Using UPET with PET-OMAD-S, several runs were made to find the share of Se replaced by Te at which MgCdSeS (Pmm2) has a lattice parameter a of 4.3313 Å, allowing a difference of 0.0090 Å. Calculations can only be carried out at the following settings: 0, 25, 50, 75 and 100 %.

The first run, at 0 %, gives 4.1583 Å. Since the first result was too low and it came from the setting at the very end of the range, the search had to move in the only direction left. This led to 25 %, which gave 4.2008 Å. Since the last step was in the right direction but too small, the next run is made at 50 %. The value there is 4.2373 Å. This moved in the right direction, but not by enough. A run further on, at 75 %, gives 4.2848 Å. Drawing a straight line through the last two results puts the target at about 99 %. The closest available setting is 100 %, and there the value is 4.3288 Å. This result is close enough to the target of 4.3313 Å, and the search stops after five runs.